### Finding the strain along [110] under uniaxial stress that gives GaBAs2 (P-4m2) a chosen density

Our question is at what strain along [110] under uniaxial stress the density of GaBAs2 (P-4m2) reaches 5.165 g/cm³, allowing a tolerance of 0.004 g/cm³. To answer it, we run calculations with PBE in CP2K. Only -3.6, -2.4, -1.2 and 0 % are available as settings for the runs, and any answer must be chosen from among them.

At −2.4 %, the starting point of the search, the result is 5.192 g/cm³. Since the result so far is too high and since stretching a crystal usually lowers its density, the sensible next step is 0 %. Running it gives 5.134 g/cm³. A linear estimate from the last two runs points to roughly −1.3 %. The nearest setting we can use is −1.2 %, which gives 5.163 g/cm³. The result lies within the tolerance, which means the search is finished. Reaching 5.165 g/cm³ took three runs.